**The biaxial strain in the (001) plane that gives CaIn2Si2 (P4mm) a chosen density**

This search looks for the biaxial strain in the (001) plane that brings the density of CaIn2Si2 (P4mm) to 3.863 g/cm³. A deviation of up to 0.008 g/cm³ is accepted. All runs use AM05 in Quantum ESPRESSO. Only the settings -1, 0, +1 and +2 % were available for the runs.

The first run, at 0 %, gives 3.966 g/cm³. The result so far is too high. It is known that stretching a crystal usually lowers its density. The next run therefore uses +1 %. It gives 3.912 g/cm³.

The last two runs suggest, on a straight line, a setting of about +1.9 %. The closest available choice is +2 %, which gives 3.863 g/cm³. The result is within the tolerance. No further runs are needed.

Each run mentioned so far appears in the table below. Rows follow the order in which the runs were made.

| strain (%) | density (g/cm³) |
|---|---|
| 0 | 3.966 |
| 1 | 3.912 |
| 2 | 3.863 |